# Search over biaxial strain in the (001) plane for a target density in HfTiCN (P4/mmm)

At which biaxial strain in the (001) plane does the density of HfTiCN (P4/mmm) come to 9.23 g/cm³, within 0.02 g/cm³? Calculations with r2SCAN in VASP give the answer. Calculations are available only at the following settings: 0, +0.75, +1.5 and +2.25 %.

A first calculation at 0 % yields 9.57 g/cm³. The value so far is too high. Since stretching a crystal usually lowers its density, the next run moves to +1.5 %, which gives 9.34 g/cm³. Drawing a straight line through the last two results, we expect the target at about +2.22 %. The run at +2.25 %, the nearest setting we can use, gives 9.23 g/cm³. Since this is within the tolerance, the search is complete.